### Selection of a crystal by gap between filled and empty levels from nickel-doped crystals

The aim was to find which of 10 nickel-doped crystals had a gap between filled and empty levels of 1.690 eV, within 0.090 eV. The gap between filled and empty levels was calculated for one candidate at a time with HSE06 in the unnamed plane-wave code. The table below records the change in volume per atom of each candidate, taken from earlier calculations.

<table>
<tr><th>candidate</th><th>crystal structure</th><th>defect</th><th>change in volume (%)</th></tr>
<tr><td>PbSe</td><td>rock salt</td><td>Ni-doped, cell of 32 atoms</td><td>-0.425</td></tr>
<tr><td>BaSi2</td><td>Pnma</td><td>Ni-doped, cell of 24 atoms</td><td>-1.152</td></tr>
<tr><td>PbS</td><td>rock salt</td><td>Ni-doped, cell of 32 atoms</td><td>-0.340</td></tr>
<tr><td>SnS</td><td>Pnma</td><td>Ni-doped, cell of 32 atoms</td><td>-0.105</td></tr>
<tr><td>Si</td><td>Cmcm</td><td>Ni-doped, cell of 36 atoms</td><td>-1.007</td></tr>
<tr><td>Ge</td><td>P6_3/mmc</td><td>Ni-doped, cell of 48 atoms</td><td>-0.843</td></tr>
<tr><td>BN</td><td>wurtzite</td><td>Ni-doped, cell of 72 atoms</td><td>2.078</td></tr>
<tr><td>GeO2</td><td>P4_12_12</td><td>Ni-doped, cell of 24 atoms</td><td>0.200</td></tr>
<tr><td>GaN</td><td>zinc blende</td><td>Ni-doped, cell of 32 atoms</td><td>-0.233</td></tr>
<tr><td>PbTe</td><td>rock salt</td><td>Ni-doped, cell of 32 atoms</td><td>-1.042</td></tr>
</table>

Earlier results for nickel-doped crystals showed that those with a larger change in volume per atom mostly had a larger gap between filled and empty levels. This trend guided the choice of candidates. First, Ni-doped PbTe was calculated. Its gap between filled and empty levels came out as 1.347 eV. Below target, so the search moved to a larger change in volume per atom: Ni-doped Ge (-0.843 %) gave 0.000 eV. Ni-doped Ge did not follow the rule of thumb: its result moved away from the target. Factors besides the change in volume per atom played a part, and further candidates were calculated. Since the value fell short of the target, Ni-doped GeO2 was chosen for its larger change in volume per atom of 0.200 %. Its result was 1.656 eV. This was the crystal sought, and the search for 1.690 eV ended after three runs.